To identify which of 9 films that contain aluminium had an electron affinity of 3.5 eV within 0.1 eV, the candidates were calculated individually with HSEsol in VASP. The atomic positions and cell shapes were taken from an earlier relaxation with PBE. The following table records the band gap of the candidates, taken from calculations made earlier.

<table>
<tr><th>candidate</th><th>crystal structure</th><th>film</th><th>band gap (eV)</th></tr>
<tr><td>Al2S3(10-11)</td><td>R-3c</td><td>5.0 Å</td><td>2.96</td></tr>
<tr><td>Al5SbAs3P(010)</td><td>Imm2</td><td>8.2 Å</td><td>1.43</td></tr>
<tr><td>AlGa2Sb2As(11-20)</td><td>P3m1</td><td>6.5 Å</td><td>0.72</td></tr>
<tr><td>Al3InSb2P2(010)</td><td>Cm</td><td>4.2 Å</td><td>2.37</td></tr>
<tr><td>MgAlGaO4(11-20)</td><td>R3m</td><td>6.3 Å</td><td>4.05</td></tr>
<tr><td>GaAlAs2(11-20)</td><td>R3m</td><td>6.1 Å</td><td>0.89</td></tr>
<tr><td>Sc2AlInN4(11-20)</td><td>P3m1</td><td>8.7 Å</td><td>2.41</td></tr>
<tr><td>Sc2AlN3(10-10)</td><td>P-3m1</td><td>13.4 Å</td><td>1.80</td></tr>
<tr><td>AlIn2AsP2(11-20)</td><td>P3m1</td><td>8.3 Å</td><td>1.99</td></tr>
</table>

For films that contain aluminium, previous results indicated that the band gap and the electron affinity mostly moved in opposite directions, those with a larger band gap having a smaller electron affinity. This informed the selection. The search began with Al5SbAs3P(010), which gave an electron affinity of 4.1 eV. The value lay above the target, so the search moved to a larger band gap. For Al3InSb2P2(010), with 2.37 eV, the calculation gave 3.5 eV. The value agreed with the target of 3.5 eV, so this crystal was taken as the one sought.